Finding a crystal with a chosen volume per atom among crystals of space group Cm

Which of 13 crystals of space group Cm has a volume per atom of 31.310 Å³, within 0.800 Å³? To answer this, candidates are calculated one after another with optB86b-vdW in VASP. For every candidate, the mean atomic mass is known beforehand, as shown below.

```
candidate  mean atomic mass (u)
HfNbC                      94.5
B4As3P                     37.4
GaIn3As4                   89.2
TiSnSe3S                   72.6
Ge7Pb3C2                   96.2
Si3Ge7C2                   51.4
AlIn3As4                   83.9
B4AsP3                     26.4
Bi4TeSe5                  135.8
Bi2TeSe2                  140.7
Si6GeSn                    45.0
SiC                        20.0
Bi2Te2Se                  150.4
```

Among crystals of space group Cm, a higher mean atomic mass has mostly come with a larger volume per atom in earlier results. The search used this to decide which candidate to try.

For the first candidate, Bi2Te2Se, the result is 33.250 Å³. The value lies above the target. The next candidate, Bi2TeSe2, has a lower mean atomic mass of 140.7 u and gives 31.208 Å³. The search stopped here, since this crystal gives the required value within the tolerance.